# Dependence of the volume per atom of Zr3HfO8 (P-4m2) on biaxial strain in the (110) plane

This section determines the biaxial strain in the (110) plane at which the volume per atom of Zr3HfO8 (P-4m2) reaches 11.76 Å³, within 0.02 Å³, using SevenNet-0 calculations in SevenNet. Calculations are available only at the settings -0.8, 0, +0.8 and +1.6 %.

At -0.8 %, the initial run gives 11.48 Å³. Physical reasoning fixes the next step. The present value is too low, and stretching a crystal usually gives it more volume, so the search continues with +0.8 %, giving 11.77 Å³. This is within the tolerance, and the search ends after two runs.